Searching sheets that contain titanium for a target work function

Among 11 sheets that contain titanium, we look for one with a work function of 4.817 eV ± 0.030 eV. Candidates are calculated one by one with PBE in GPAW 26.7.0. Known mean nearest-neighbour distances from earlier calculations, one per candidate:

| candidate | mean nearest-neighbour distance (Å) |
|---|---|
| HfTiTe2Se2 | 2.670 |
| ZrHfTiSe6 | 2.628 |
| TiW2SnSe4S4 | 2.487 |
| Ti2Se3S | 2.491 |
| ZrTiTaS6 | 2.475 |
| ZrTiBi2Br2 | 2.760 |
| HfTiTe4 | 2.817 |
| ZrTiWS6 | 2.451 |
| TiSnPTe2 | 2.713 |
| Ti3Se5S | 2.500 |
| TiSn2Se6 | 2.645 |

Among sheets that contain titanium, a larger mean nearest-neighbour distance has mostly gone with a smaller work function in earlier results, and the search uses this. We begin with ZrTiTaS6. Its work function comes out as 5.421 eV. To bring the value down, the next choice has a larger mean nearest-neighbour distance: HfTiTe2Se2, with 2.670 Å, giving 4.972 eV. Drawing a straight line through the last two points gives a mean nearest-neighbour distance of about 2.737 Å for the target. ZrTiBi2Br2, with 2.760 Å, is the nearest remaining candidate and gives 4.392 eV. The last two results, joined by a straight line, point to a mean nearest-neighbour distance of roughly 2.694 Å. Among those left, TiSnPTe2 is closest at 2.713 Å, and its result is 4.808 eV. With this result, the crystal fits the target of 4.817 eV, and no further candidates are needed. The search took four runs.